We determine the biaxial strain in the (001) plane at which Sc2InN3 (Immm) attains a strain normal to the plane of 0.73 % to within 0.10 %, using PBEsol in VASP. The accessible settings are restricted to -2.4, -1.2, +1.2 and +2.4 %.

The search begins at +2.4 %, with a result of -1.25 %.

The value obtained so far is too low. It is known that a crystal that is stretched in a plane usually gets thinner across it, so the search moves to +1.2 % and obtains -0.66 %.

The last two results, joined by a straight line, meet the target at roughly -1.6 %. At -1.2 %, the nearest setting, the calculation yields 0.73 %.

This value falls inside the tolerance, which concludes the search.